A crystal with the wanted band gap among crystals of three elements

Here is how I searched 12 crystals of three elements for a band gap of 6.204 eV, within 0.100 eV. The runs used PBEsol0 in PySCF, one candidate at a time. The structures were relaxed first, with PBE. These calculations used them as they were. Each candidate's mean atomic mass was already available:

```
candidate  structure  mean atomic mass (u)
Cd2HgSe3        P3m1                   110
CuAuBr2         P3m1                   105
Al3As2P         Imm2                    44
Cd2HgS3         P3m1                    87
InAlSb2        P-4m2                    96
SnPbSe2         R-3m                   121
AlBN2           P3m1                    16
Ge4TeSe3         R3m                    82
Al4SbAs3          Cm                    57
Si2SnC3         P3m1                    35
Cd2HgTe3        P3m1                   135
Li3SbS4        P-43m                    34
```

For crystals of three elements, earlier results show a clear trend. A higher mean atomic mass usually means a smaller band gap. So I picked candidates with that in mind.

First up was Al4SbAs3. The result was 2.232 eV. The value was too low, so the next candidate needed a lower mean atomic mass. Li3SbS4 has 34 u. Its result was 4.454 eV. A straight line through the last two results puts the target at a mean atomic mass of about 16 u. Of those left, AlBN2 comes nearest, at 16 u. It gave 6.188 eV. That matches 6.204 eV within the tolerance. This is the one. It took three runs.